# Finding the share of Sn replaced by Ge at which SnSeS (single layer) reaches a target band gap

Target: a band gap of 0.63 eV for SnSeS (single layer), within 0.03 eV. Setting to vary: share of Sn replaced by Ge. Each value is calculated with PBE in GPAW. The setting is limited to a fixed set. It can take 0, 25, 50 and 75 %, and nothing in between.

The search begins at 75 %, where the value is 0.31 eV.

As the first run was made at an end of the range and fell short, there is just one direction left to explore. Trying 25 % gives 0.61 eV. The tolerance is met, and no further run is needed.